Which of 8 sheets that contain tellurium has an electron affinity of 4.03 eV, within 0.02 eV? Candidates were calculated one at a time using LDA in VASP. The geometries used were taken from prior relaxations with rev-vdW-DF2.

Previously calculated band gaps of the candidates are listed below.

<table>
<tr><th>candidate</th><th>form</th><th>band gap (eV)</th></tr>
<tr><td>WMoTe4</td><td>2 layers</td><td>1.01</td></tr>
<tr><td>SnBiSbTe4</td><td>2 layers</td><td>0.38</td></tr>
<tr><td>Ge2Bi3SbTe8</td><td>single layer</td><td>0.88</td></tr>
<tr><td>GeBiSbTe4</td><td>single layer</td><td>0.85</td></tr>
<tr><td>MoTe2</td><td>2 layers</td><td>0.97</td></tr>
<tr><td>Ge4Te2SeS</td><td>single layer</td><td>0.74</td></tr>
<tr><td>GeSnBi4Te8</td><td>2 layers</td><td>0.49</td></tr>
<tr><td>GeBi2Te4</td><td>single layer</td><td>0.93</td></tr>
</table>

The choice was guided by earlier results for sheets that contain tellurium, among which a larger band gap mostly went with a smaller electron affinity.

A first calculation for GeSnBi4Te8 returned 4.64 eV.

To bring the value down, a larger band gap was needed. WMoTe4, at 1.01 eV, was calculated and returned 4.02 eV.

The requirement was met, and no further crystals were examined.